Using PBEsol as run in SIESTA 5.4.2, calculations are performed for Zr3HfO8 (C2/m) at several values of the pressure until its mean nearest-neighbour distance lies within 0.0020 Å of 2.1896 Å. The calculations are possible at the settings 0, 4, 8 and 16 GPa and at no others.

As a starting point, a run at 8 GPa yields 2.1676 Å. So far the value is too low. Since pressure usually brings the atoms closer together, the next setting should lie on the side that corrects this, and 4 GPa was chosen. It gave 2.1783 Å. A linear estimate from the last two points puts the target at roughly -0.2 GPa. The next run is therefore made at 0 GPa, the nearest available setting, and gives 2.1893 Å. This is close enough to the target to end the search, which took three runs in total.